# Dependence of the shortest interatomic distance of TaC (rock salt) on pressure

The question addressed here is at which pressure the shortest interatomic distance of TaC (rock salt) comes to 2.200 Å within 0.003 Å. Calculations with PBEsol in the unnamed plane-wave code provide the answer. Runs can be carried out at -2, -1, 0, 0.9, 2.1, 4.5, 9, 15, 22.5 and 30 GPa, and at no other setting.

The search begins at 0 GPa, where the result is 2.220 Å. Physical reasoning fixes the next step. The present value is too high, and pressure usually brings the atoms closer together, so the search continues with 4.5 GPa, giving 2.211 Å. Following a straight line through the two latest results leads to about 10.00 GPa. The nearest setting, 9 GPa, produces 2.202 Å. The target of 2.200 Å is thereby met within the tolerance, and the search ends after three runs.